The question here is the share of O replaced by S at which the density of WO3 (ReO3 type) comes to 5.04 g/cm³, within 0.10 g/cm³. It is answered by calculations with PET-OMAD-S in UPET. Calculations can be done at 0, 33.3, 66.7, 83.3 and 100 % and at no other setting.

The search begins at 0 %, with a result of 6.98 g/cm³. A value that is too high at the outermost setting leaves a single direction open. The search therefore continues with 33.3 % and obtains 6.09 g/cm³.

A straight line through the two latest results crosses the target near 73 %. The closest available setting is 66.7 %, and it yields 5.32 g/cm³. By a linear estimate from the last two runs, the target lies at about 79 %. The next run is at 83.3 %, the nearest available setting, and gives 4.99 g/cm³. This agrees with 5.04 g/cm³ to within the tolerance, and the search is complete.